Let's find which thickness of a film with (11-20) faces brings the minimum direct gap of BN (wurtzite) to 4.045 eV, within 0.020 eV. The calculations use PBE in Quantum ESPRESSO. We took the structures as relaxed with PBEsol and then ran the calculations on them. We can only run the calculation at a fixed set of settings, namely 5.1, 6.4, 7.6 and 8.9 Å.

At 8.9 Å, the first calculation comes out at 4.284 eV. So the opening run was at the edge of the range, and it gave too high a value. There is no room to go further out, which means every remaining candidate is on one side. We take 7.6 Å next and get 4.253 eV.

Right direction, not far enough. So we continue to 5.1 Å and get 3.939 eV. The runs at 5.1 Å and 7.6 Å lie on either side of the target. A setting in between, 6.4 Å, gives 4.043 eV. This result is within the tolerance, which ends the search.

For reference, here is every run in the order it was made.

```
thickness (Å),minimum direct gap (eV)
8.9,4.284
7.6,4.253
5.1,3.939
6.4,4.043
```